Goal: find the biaxial strain in the (001) plane that brings the density of SiGe2SnO8 (C2/m) to 5.989 g/cm³ within 0.006 g/cm³, using MS2 calculations in VASP 6.6.1. My runs are limited to -1, -0.5, 0, +0.5 and +1 %.

My first setting was 0 %, which gives 6.015 g/cm³. It is known that stretching a crystal usually lowers its density. The value I have is too high, so I stepped to +0.5 % on the appropriate side and obtained 5.986 g/cm³.

This is close enough to the target of 5.989 g/cm³, and the search ends after two runs. By interpolation, the setting for exactly 5.989 g/cm³ is close to +0.448 %.